## Picking from crystals of space group F-43m by maximum zone-centre phonon frequency without LO shift

I look for a maximum zone-centre phonon frequency without LO shift of 217.9 cm⁻¹, within 30.0 cm⁻¹, among 10 crystals of space group F-43m. The calculations are done with PET-MAD-S 1.6 in UPET, one crystal at a time. I already know the mean atomic mass of all candidates. Here it is:

<table>
<tr><th>candidate</th><th>mean atomic mass (u)</th></tr>
<tr><td>CaLiGa2</td><td>46.62</td></tr>
<tr><td>InBTeF4</td><td>47.03</td></tr>
<tr><td>KGaIn2</td><td>84.62</td></tr>
<tr><td>CsRbInAgCl6</td><td>65.38</td></tr>
<tr><td>HfSiO4</td><td>45.10</td></tr>
<tr><td>GaW4Se8</td><td>110.53</td></tr>
<tr><td>InBSF4</td><td>33.38</td></tr>
<tr><td>InBSeF4</td><td>40.08</td></tr>
<tr><td>TiGaAgPd</td><td>82.97</td></tr>
<tr><td>CsNaGeF6</td><td>38.06</td></tr>
</table>

Earlier results for crystals of space group F-43m show that those with a higher mean atomic mass mostly have a lower maximum zone-centre phonon frequency without LO shift. I use this to guide my choice.

To begin, I calculate KGaIn2 and obtain a maximum zone-centre phonon frequency without LO shift of 172.3 cm⁻¹.

Too low, then. I move to TiGaAgPd, whose mean atomic mass is lower at 82.97 u, and get 224.9 cm⁻¹.

The result lies within the tolerance of the target, which makes this the crystal I wanted.